This entry records a search for the pressure at which Cu3SbS4 (I-42m) attains a density of 5.3 g/cm³ to within 0.1 g/cm³, using PBEsol in CP2K. For this question the available runs cover 0, 4, 8 and 12 GPa only.

The search begins at 0 GPa, where the result is 4.7 g/cm³. So far the result is too low. It is known that pressure raises the density, so 4 GPa is the natural next step, and it gives 4.9 g/cm³. By a linear estimate from the last two runs, the target should lie near 12.0 GPa. Using the closest available setting, 12 GPa, gives 5.3 g/cm³. The result lies within the allowed deviation from the target, so the search ends after three runs.